The pressure at which the density of NiAs (NiAs type) reaches 8.426 g/cm³, within 0.030 g/cm³, was determined from PBEsol calculations performed with GPAW. The available settings are restricted to 0, 5, 10 and 15 GPa.

The search was started at 0 GPa, where 7.973 g/cm³ was found. The value obtained so far was too low. Since pressure raises the density, the search moved to 10 GPa, which gave 8.441 g/cm³. The deviation from the target of 8.426 g/cm³ is smaller than the tolerance, and the search was stopped at this point.